The aim is to find the thickness of a film with (100) faces at which the mean nearest-neighbour distance of PtRu3 (Imm2) reaches 2.458 Å, within 0.008 Å. Calculations with MACE-MPA-0 in MACE 0.3.16 answer this. The calculations are available only at the following settings: 4.1, 5.4, 6.8 and 8.1 Å.

Starting at 5.4 Å, the calculation returns 2.580 Å. The value exceeds the target. A second setting, 4.1 Å, is tried to see how the result responds. It gives 2.461 Å. This result lies within the tolerance, so the search ends here.